Target volume per atom of YC2 (I4/mmm) reached through the pressure

Calculations with r2SCAN in VASP 6.6.1 are used to find the pressure at which YC2 (I4/mmm) has a volume per atom of 13.60 Å³, to within 0.06 Å³. Calculations are available for 0, 3, 6 and 12 GPa only.

Starting at 0 GPa, a value of 13.93 Å³ is obtained.

The result is too high, and pressure lowers the volume per atom. The next setting is therefore 3 GPa, for which 13.58 Å³ is obtained.

This result lies within the tolerance, so no further runs are made.